This search asks at which biaxial strain in the (001) plane Ba2NbFeO6 (P4/mmm) reaches a volume per atom of 13.41 Å³, within 0.02 Å³. VASP with PBEsol supplies the values. Only the settings -2, -1, 0, +1 and +2 % are available for a run, and the search stays within them.

Starting at 0 %, we find 13.18 Å³. The current result is too low. Since stretching a crystal usually gives it more volume, the next run moves to +2 %, which gives 13.42 Å³. That is close enough to the target of 13.41 Å³, and the search ends here. An interpolation between the runs places exactly 13.41 Å³ at about +1.92 %.